Which of the 15 crystals of three elements has an elastic constant C33 of 612.4 GPa? A result within 20.0 GPa is accepted, and the elastic constant C33 is obtained for each candidate separately from PET-OMat-S calculations in UPET 0.3.1. Earlier calculations provide the mean nearest-neighbour distance for every candidate, as given in the following table.

| candidate | mean nearest-neighbour distance (Å) |
|---|---|
| CoNi4Si10 (R-3m) | 2.32 |
| NbCo2Mo (P4mm) | 2.53 |
| Al2CuAg (P4/mmm) | 2.76 |
| TaMoN2 (P-6) | 2.06 |
| NbWSi2 (R-3m) | 2.53 |
| Y2TiGe2 (P4/mbm) | 2.79 |
| Ni2PdPt (P4mm) | 2.53 |
| MgAu2C2 (P-3m1) | 2.28 |
| In5C3N (P6_3mc) | 2.22 |
| Mg5Se4S (R3m) | 2.55 |
| ZrCrN2 (P4/mmm) | 2.20 |
| NbWC2 (P4/mmm) | 2.22 |
| RbAgCl2 (P-3m1) | 2.97 |
| In3P2N (P3m1) | 2.38 |
| KSnAs (P6_3mc) | 2.95 |

Earlier results for crystals of three elements show that those with a larger mean nearest-neighbour distance mostly have a lower elastic constant C33. This is used to guide the choice of the next candidate. The first candidate is CoNi4Si10, and its elastic constant C33 is found to be 218.9 GPa. As the result is too low, TaMoN2 is taken next, its mean nearest-neighbour distance of 2.06 Å being smaller. The calculation gives 621.2 GPa. This crystal meets the target within the tolerance, and no further candidates are examined after two runs.